I want to know at which pressure the linear thermal expansion coefficient at 300 K of IrO2 (rutile) comes to 1.52 ×10⁻⁶/K, within 0.05 ×10⁻⁶/K. To find out, I run PET-OMAD-S calculations in UPET 0.3.1. The settings at which I am able to carry out runs are 0, 3, 6, 9 and 12 GPa.

My first run is at 0 GPa. The result is 2.45 ×10⁻⁶/K. Since I began at an extreme setting and the value was too high, every remaining candidate lies on one side of it. I therefore move to 3 GPa and obtain 2.09 ×10⁻⁶/K. If I draw a straight line through the last two results, it meets the target near 7.7 GPa. I run the closest available setting, 9 GPa, and obtain 1.69 ×10⁻⁶/K. The linear estimate from the last two runs puts the target at about 11.5 GPa. The nearest setting I can use is 12 GPa, and there I get 1.55 ×10⁻⁶/K. This result lies within the tolerance of the target value, so no further run is needed.